At which biaxial strain in the (001) plane does the band gap of ZrSiO4 (I4_1/amd) reach 4.60 eV, within 0.01 eV? Calculations with LDA in SIESTA answer this. The crystal structures were relaxed beforehand with PBEsol. Runs are available only at -1.5, -0.75, 0, +0.75 and +1.5 %.

A first calculation at 0 % yields 4.54 eV. Since the value is too low and its trend unknown, the next run goes to -0.75 % and gives 4.60 eV. The target is reached at -0.75 %, with 4.60 eV. In total, two runs were needed.